Finding a crystal with a given formation energy among crystals that contain zirconium

Which of 9 crystals that contain zirconium has a formation energy of -3.1363 eV/atom, within 0.0900 eV/atom? We calculate the formation energy with PBE in VASP 6.6.1, one candidate at a time.

Each candidate comes with a known mean atomic mass, shown in this table.

```
candidate,structure,mean atomic mass (u)
SrZrAl2O6,I-42m,32.88
Zr2TiPdSi4,Pm,56.13
Zr2Nb3N5,R-3m,53.12
Zr3TiS8,Amm2,48.17
ZrMn2WO8,Amm2,42.74
Zr3TiNb2N6,Pm,49.28
ZrTi3O8,P-4m2,30.23
ZrTa3C4,R-3m,85.26
Cs2BaZrS4,P-3m1,77.83
```

We pick candidates with one trend in mind. In earlier results for crystals that contain zirconium, a higher mean atomic mass mostly came with a higher formation energy. We start with Zr3TiS8. Its formation energy is -1.2237 eV/atom. The result is above the target. We therefore pick a crystal with a lower mean atomic mass, SrZrAl2O6 (32.88 u), and get -3.0074 eV/atom. A linear estimate gives a mean atomic mass of about 31.78 u for the target. The nearest remaining candidate is ZrTi3O8 (30.23 u), which gives -3.1479 eV/atom. This is within the tolerance, so this crystal is the one we were looking for.